At which pressure does the change in volume per atom of TiSO5 (Pnma) reach -4.12 %, within 0.20 %? Calculations with PBEsol in VASP 6.6.1 are used to answer this question. Calculations are available only at the following settings: 1.5, 3, 4.5 and 6 GPa.

A first calculation at 3 GPa yields -2.83 %. Because the value is above the target and its trend is not yet known, the next run is placed at 6 GPa. It gives -5.65 %. A straight line through the previous two results meets the target at approximately 4.4 GPa. Running at the nearest available setting, 4.5 GPa, gives -4.24 %. The result falls within the tolerance, which concludes the search.